Aim: find the biaxial strain in the (001) plane at which W4TeSe7 (Pm) has a volume per atom of 20.22 Å³ (tolerance 0.05 Å³). Method: PBE+D3(BJ), run in VASP 6.6.1. Only -1.6, -0.8, 0, +0.8 and +1.6 % can be run, and nothing else is available.

Run 1, at 0 %, gives 20.45 Å³.

The result is too high, and stretching a crystal usually gives it more volume. Moved to -0.8 % accordingly, which gives 20.19 Å³.

Inside the tolerance, so search finished. Total: two runs.

An interpolation between the runs puts the exact value of 20.22 Å³ at about -0.708 %.